A target maximum atomic spin moment among films with (110) faces

Using VASP with PBEsol, maximum atomic spin moment is calculated candidate by candidate to find which of 8 films with (110) faces reaches 3.569 μB within 0.100 μB. Geometry relaxation had been carried out with PBE before these calculations.

Earlier calculations give the density of states near the Fermi level of each candidate, as listed below.

| candidate | crystal structure | film | DOS within 0.2 eV of the Fermi level (states/eV per atom) |
|---|---|---|---|
| MnNiSb(110) | half-Heusler | 10.4 Å | 0.370 |
| Fe3Ru2(110) | – | 10 Å, Ru at the surface | 1.211 |
| MnAl2Cu(110) | P4/mmm | 6.0 Å | 0.527 |
| Nb3Fe2(110) | – | 12 Å, Fe at the surface | 1.458 |
| CrAu4(110) | I4/m | 13.8 Å | 0.478 |
| MnAlCoCu(110) | P4mm | 8.3 Å | 0.601 |
| TiCo(110) | CsCl type | 12.7 Å | 0.895 |
| FeCoNi2Si4(110) | – | 9 Å, Fe at the surface | 0.731 |

Within films with (110) faces, previous results link a higher density of states near the Fermi level mostly to a smaller maximum atomic spin moment. The next candidate is chosen with this in mind.

Starting with TiCo(110) yields 0.805 μB.

A lower density of states near the Fermi level is needed, and MnNiSb(110) (0.370 states/eV per atom) is calculated next, returning 3.802 μB.

A straight line through the last two results puts the target at a density of states near the Fermi level of about 0.411 states/eV per atom. Closest among those left is CrAu4(110) (0.478 states/eV per atom), which gives 3.694 μB.

Next comes MnAlCoCu(110), whose density of states near the Fermi level of 0.601 states/eV per atom is closest to the linear estimate of 0.603 states/eV per atom. Its result is 3.620 μB.

This identifies the crystal sought, which concludes the search.